Looking through crystals that contain boron for a given minimum direct gap

Here we search among 8 crystals that contain boron for one with a minimum direct gap of 1.0 eV, within 0.1 eV. Each candidate is calculated in turn with RPBE in GPAW 26.7.0. From earlier calculations, the mean nearest-neighbour distance of each candidate is already known, and the table below lists these values.

| candidate | mean nearest-neighbour distance (Å) |
|---|---|
| ScBO3 (R-3c) | 1.548 |
| AlBP2 (P3m1) | 2.108 |
| ZrAlAg2BO6 (R3m) | 1.813 |
| K2ZrAlBO6 (R3m) | 1.850 |
| B2SbAs (P-4m2) | 2.172 |
| BP (wurtzite) | 1.977 |
| AlB3N4 (P-43m) | 1.656 |
| InB2N3 (Cm) | 1.577 |

To choose the next candidate, we rely on a trend seen in earlier results for crystals that contain boron: a larger mean nearest-neighbour distance mostly comes with a smaller minimum direct gap.

AlBP2 goes first, with a minimum direct gap of 1.2 eV. Too high, so we move to a larger mean nearest-neighbour distance and try B2SbAs (2.172 Å). Its result is 1.0 eV. The result for B2SbAs, 1.0 eV, is close enough to 1.0 eV. It took two runs.